For Ti2CN (P4/mmm), I searched for the strain along [100] under uniaxial stress that brings the volume per atom to 9.793 Å³ ± 0.009 Å³. All runs used PBE in the unnamed plane-wave code. Only the settings -1, 0, +1 and +2 % are open to me for calculations.

Starting point: +2 %, result 9.965 Å³. So far the result is too high. It is known that stretching a crystal usually gives it more volume. On that basis I continued with 0 %, which gave 9.849 Å³. The linear estimate from the two latest runs is -1.0 %. Taking the nearest setting, -1 %, I obtained 9.791 Å³. The result lies within the tolerance of the target, so no further runs are needed.